For CsF (rock salt), the biaxial strain in the (001) plane is sought that gives a minimum direct gap of 6.07 eV to within 0.01 eV. Each setting is evaluated with r2SCAN in GPAW 26.7.0. Runs can be carried out at -3, -2, -1 and 0 %, and at no other settings.

The first run, at -1 %, gives 6.17 eV. Because the value exceeds the target and one run gives no direction, the next calculation is made at 0 %, with the result 6.23 eV. Drawing a straight line through the two most recent results puts the target near -2.7 %. The closest setting that can be used, -3 %, yields 6.06 eV. Since the target of 6.07 eV is met within the tolerance, the search stops here.